The aim is to find which of 11 crystals that contain lithium has a formation energy of -0.33 eV/atom, to within 0.07 eV/atom. The formation energy is calculated for one candidate at a time with PBE in Quantum ESPRESSO. Earlier calculations give the following volume per atom for the candidates:

<table>
<tr><th>candidate</th><th>volume per atom (Å³)</th></tr>
<tr><td>Li4WO4 (I4/m)</td><td>10.5</td></tr>
<tr><td>CaLiTiH6 (F-43m)</td><td>11.5</td></tr>
<tr><td>Li3Mg5 (Im-3m)</td><td>21.0</td></tr>
<tr><td>Li2TaNbS6 (R3)</td><td>19.5</td></tr>
<tr><td>LiPb (CsCl type)</td><td>22.9</td></tr>
<tr><td>LiAuS2 (P1)</td><td>20.3</td></tr>
<tr><td>Li6ZnCl8 (Fm-3m)</td><td>18.3</td></tr>
<tr><td>Li7AgO4 (P-43m)</td><td>9.6</td></tr>
<tr><td>Li6HgO4 (P4_2/nmc)</td><td>10.4</td></tr>
<tr><td>K2LiAlF6 (Fm-3m)</td><td>12.7</td></tr>
<tr><td>LiRu6P4 (P-6m2)</td><td>13.6</td></tr>
</table>

Among crystals that contain lithium, a larger volume per atom has mostly gone with a higher formation energy in earlier results. The search uses this to pick the next candidate. Li6ZnCl8 is tried first and gives -1.71 eV/atom. Since this lies below the target, the next candidate is LiPb, with a larger volume per atom of 22.9 Å³. It gives -0.28 eV/atom. LiPb meets the target with -0.28 eV/atom, after two runs.